## Searching crystals that contain nickel for a crystal with the maximum zone-centre phonon frequency without LO shift I need

Here 11 crystals that contain nickel are screened for a maximum zone-centre phonon frequency without LO shift of 394.7 cm⁻¹, with a tolerance of 7.0 cm⁻¹, by calculating one candidate after the other with MACE-MPA-0 in MACE. For each candidate, the mean nearest-neighbour distance is known from previous calculations and is shown below.

\begin{tabular}{lr}
\hline
candidate & mean nearest-neighbour distance (Å) \\
\hline
NiPd (C2/m) & 2.55 \\
NiRuSi2 (Pmn2\_1) & 2.36 \\
NiPdPt2Si4 (Pm) & 2.39 \\
Co3Ni2Pd (P3m1) & 2.48 \\
Ti2NiSi6 (Immm) & 2.46 \\
CoNi3 (C2/m) & 2.48 \\
TiAlCoNi (P4mm) & 2.51 \\
MnCo2Ni2CuPt2 (P4/mmm) & 2.54 \\
Fe2CoNi9 (Cmmm) & 2.50 \\
Fe7Ni2 (P-31m) & 2.53 \\
Ti2NiWSi4 (Pm) & 2.41 \\
\hline
\end{tabular}

Earlier results for crystals that contain nickel show that those with a larger mean nearest-neighbour distance mostly have a lower maximum zone-centre phonon frequency without LO shift, which helps guide the choice of the next candidate. Co3Ni2Pd was calculated first and gives a maximum zone-centre phonon frequency without LO shift of 257.0 cm⁻¹. Being too low, this calls for a candidate with a mean nearest-neighbour distance that is smaller. NiRuSi2, at 2.36 Å, gives 424.2 cm⁻¹. The last two results, joined by a straight line, suggest a mean nearest-neighbour distance of about 2.38 Å. That makes NiPdPt2Si4 the next choice, with 2.39 Å, and it returns 392.1 cm⁻¹. Since this meets the target value 394.7 cm⁻¹, the search is finished.